Which of 10 crystals of space group Pna2_1 has a band gap of 7.4 eV, within 0.1 eV? The band gap is calculated with PBE in GPAW 26.7.0, one candidate at a time.

Earlier calculations give the mean nearest-neighbour distance of each candidate:

| candidate | mean nearest-neighbour distance (Å) |
|---|---|
| CO2 | 1.391 |
| LiP5 | 2.267 |
| TiWC | 2.108 |
| ZnGeP2 | 2.358 |
| ScAlN2 | 1.949 |
| CdSb2 | 2.830 |
| MgSiN2 | 1.840 |
| NaAlO2 | 1.923 |
| ZnSiN2 | 1.831 |
| LiInSe2 | 2.585 |

Among crystals of space group Pna2_1, a larger mean nearest-neighbour distance has mostly gone with a smaller band gap in earlier results, and the search uses this as a guide.

The calculation for CdSb2 comes first and yields 0.6 eV.

The result is too low. A crystal with a smaller mean nearest-neighbour distance follows, CO2 at 1.391 Å, and gives 7.4 eV.

The result lies within the tolerance, so this crystal is the one sought. The search took two runs.